# Searching crystals that contain aluminium for a wanted band gap

The task: among 12 crystals that contain aluminium, find a crystal with a band gap of 1.2 eV, within 0.1 eV. VASP with HSE06 calculates one candidate after another. The crystal structures come from an earlier relaxation with PBE.

The following table shows the mean atomic mass, known in advance for every candidate.

```
candidate             mean atomic mass (u)
Al2In3Sb2As3 (R3m)                    86.7
AlGa3S6 (Cm)                          42.9
AlInBiAs (P3m1)                      106.4
AlIn3As4 (P-43m)                      83.9
AlGa2In3As3P3 (P31m)                  69.0
AlBSbAs (P3m1)                        58.6
Al4AsP3 (R3m)                         34.5
La2AlGaSe6 (R3)                       84.8
BeAl2O4 (Pnma)                        18.1
AlIn2N3 (Cmc2_1)                      49.8
AlGaInP3 (Cm)                         50.7
Al2GaSb3 (P3m1)                       81.5
```

Among crystals that contain aluminium, a higher mean atomic mass mostly goes with a smaller band gap, as earlier results show. The search uses this to choose its candidates.

The first candidate, BeAl2O4, gives 8.0 eV. Too high, so we pick a crystal with a higher mean atomic mass, namely AlInBiAs at 106.4 u. It yields 0.0 eV. The last two points, on a straight line, place the target near a mean atomic mass of 93.2 u. We choose Al2In3Sb2As3, whose mean atomic mass of 86.7 u comes closest, and obtain 0.0 eV. Too low, so we pick a crystal with a lower mean atomic mass, namely AlGa2In3As3P3 at 69.0 u. It yields 0.8 eV. Joining the last two results by a straight line, we expect the target at a mean atomic mass of about 60.2 u. AlBSbAs, at 58.6 u, lies nearest and gives 1.2 eV. This crystal is therefore the one the search looks for.